## Matching a target formation energy within a set of crystals of space group P-4m2 that contain antimony

Here we search for a formation energy of 0.118 eV/atom, within 0.010 eV/atom, among 12 crystals of space group P-4m2 that contain antimony. Candidates are calculated one at a time with PBE in CP2K.

From earlier calculations we already know the volume per atom of every candidate. Here they are:

```
candidate    volume per atom (Å³)
Ca2SnPb3Sb2                29.492
GaInSb2                    33.605
Ca2Sn2Pb3Sb                29.485
Al3GaSb2P2                 25.189
In2SbP                     31.486
Ga2SbP                     25.373
Al2BiSb                    32.005
Al2SbP                     25.300
Ta5NbSb2                   18.632
Ga2SbAs                    27.118
LiTlSnSb2                  36.265
InBiSb2                    41.512
```

Earlier results for crystals of space group P-4m2 that contain antimony show that those with a larger volume per atom mostly have a higher formation energy. We use this to guide the choice.

For Ga2SbP, our first candidate, the calculation gives -0.232 eV/atom. Too low. Next is LiTlSnSb2, whose volume per atom is larger, at 36.265 Å³. Its result is -0.075 eV/atom. That is too low, so the next candidate should have a larger volume per atom: InBiSb2, with 41.512 Å³. It gives 0.120 eV/atom. This is within the tolerance, so this crystal is the one we were looking for.